## Searching among crystals that contain arsenic for a target minimum optical phonon frequency

The aim here is to identify, among 13 crystals that contain arsenic, a crystal whose minimum optical phonon frequency equals 134.9 cm⁻¹ within 4.0 cm⁻¹. Candidates are calculated one after another with SevenNet-l3i5 in SevenNet 0.13.0.

For each candidate, the bulk modulus has been determined in earlier calculations. These values are collected below.

| candidate | structure | bulk modulus (GPa) |
|---|---|---|
| In3AuAs3P | Amm2 | 49.74 |
| BaSrAs | I4/mmm | 22.90 |
| Mn3Ni3AsP2 | P-6 | 162.78 |
| Ga2In3As5 | Imm2 | 51.69 |
| In3SbAsP | P3m1 | 42.29 |
| Ga5As2P3 | R3m | 65.89 |
| Sc6AsN5 | P31m | 109.95 |
| MgSiAs2 | Pna2_1 | 57.64 |
| GaBSbAs | R3m | 68.13 |
| Ti2NbAs2C | P3m1 | 144.55 |
| MgBeSi2As4 | I-4 | 64.55 |
| Al5SbAs3P | R3m | 61.91 |
| Ge3Sn3As8 | R3 | 26.14 |

Among crystals that contain arsenic, a higher bulk modulus has in earlier results mostly gone together with a higher minimum optical phonon frequency. The search draws on this tendency.

The first candidate is BaSrAs, for which the minimum optical phonon frequency comes out as 15.2 cm⁻¹. This result is too low, so a crystal with a higher bulk modulus is taken next: Mn3Ni3AsP2, with a bulk modulus of 162.78 GPa. It gives 134.0 cm⁻¹. With this value, the crystal meets the target of 134.9 cm⁻¹ and the search is complete after two runs.